At which strain along [110] under uniaxial stress does the maximum atomic spin moment of AlCoNi (I4mm) reach 0.752 μB within 0.010 μB? Determined by calculations with PBE in VASP. Only the settings -1.5, 0, +1.5 and +3 % are available for runs.

First run at +1.5 % gives 1.015 μB. Too high. One run does not show which way to go, so a second run at +3 %: 1.041 μB. Wrong way. Run at 0 % on the opposite side gives 0.978 μB. Correct direction but too small a step. Run at -1.5 % gives 0.757 μB. That matches 0.752 μB within tolerance, and the search stops here, after four runs.